Tuning the density of Zr2Ni (I4/mcm) by pressure

The question was at which pressure the density of Zr2Ni (I4/mcm) reaches 7.797 g/cm³, within 0.010 g/cm³. We answered it with PBEsol calculations in VASP 6.6.1. Calculations could be set up at 0, 1.5, 3 and 4.5 GPa and at no other settings.

Starting at 0 GPa, we obtained 7.543 g/cm³. Because pressure raises the density and the last result was too low, the next setting followed directly: 1.5 GPa. Its run gave 7.629 g/cm³. Drawing a straight line through the last two results put the target near 4.4 GPa. The closest setting we could use was 4.5 GPa. It gave 7.795 g/cm³. The value was within the tolerance, so we stopped after three runs.